This study searches 13 crystals of four elements for a mean nearest-neighbour distance of 2.231 Å within 0.030 Å. Each candidate is evaluated in turn with r2SCAN as implemented in VASP. Known values of the mean atomic mass for all candidates are summarised as follows.

| candidate | mean atomic mass (u) |
|---|---|
| Ti4Co7Si3Ge3 (R3m) | 53 |
| LiAlPb2O6 (P-31m) | 54 |
| VWSi3Ge (Cm) | 65 |
| RbHf2GaO6 (P4/mmm) | 61 |
| CoNiPd2Si8 (Pmmm) | 46 |
| La3GaIn2Pt3 (Amm2) | 145 |
| Ba2HfRuO6 (Fm-3m) | 65 |
| Zn7HgTe7Se (Pm) | 102 |
| Sr2HfFeO6 (Fm-3m) | 51 |
| LuTaZnPt (P4mm) | 154 |
| GeSnTeSe (P4mm) | 99 |
| Zr2Hf3TiN6 (C2/m) | 71 |
| ZrAl2PbO6 (P4/mmm) | 45 |

Previous results for crystals of four elements reveal a positive correlation: those with a higher mean atomic mass mostly exhibit a larger mean nearest-neighbour distance. This informs the order of evaluation. We begin with ZrAl2PbO6, for which the mean nearest-neighbour distance is 1.986 Å. As this falls short of the target, a crystal with a higher mean atomic mass is chosen next: Zr2Hf3TiN6, with 71 u, which gives 2.218 Å. As this matches the target within the tolerance, the crystal sought has been found and the search terminates.